**Worked solution: matching the strain normal to the plane of WMoSe2S2 (P-6m2) by choice of biaxial strain in the (0001) plane**

Question: for which biaxial strain in the (0001) plane is the strain normal to the plane of WMoSe2S2 (P-6m2) equal to -0.355 %, within 0.040 %? I settle it with calculations at the r2SCAN+D3(BJ) level in the unnamed plane-wave code. Runs are only possible at -1, -0.5, +0.5 and +1 %.

My first calculation is at -0.5 %, and the result is 0.209 %. With the value too high, I use the fact that a crystal that is stretched in a plane usually gets thinner across it and pick +1 % next. This gives -0.373 %. This satisfies the tolerance, so no further run is needed. Interpolation between the runs places exactly -0.355 % near +0.954 %.